The aim is to find the strain along [001] under uniaxial stress that brings the uniaxial stress of SnPb2S3 (I4/mmm) to -2.1 GPa, with a tolerance of 0.2 GPa. Runs were done with PBE in VASP 6.6.1. The available settings are limited to -1.5, -0.75, +0.75 and +1.5 %.

At +0.75 %, a value of 0.9 GPa is obtained.

The value so far is too high. Since more stretching needs more tensile stress, the next run uses -0.75 %, which gives -1.0 GPa.

A straight line through the last two runs reaches the target at about -1.62 %. The nearest available setting is -1.5 %, which gives -2.0 GPa.

The run at -1.5 % gives -2.0 GPa, which is within the tolerance. The search is therefore complete after three runs.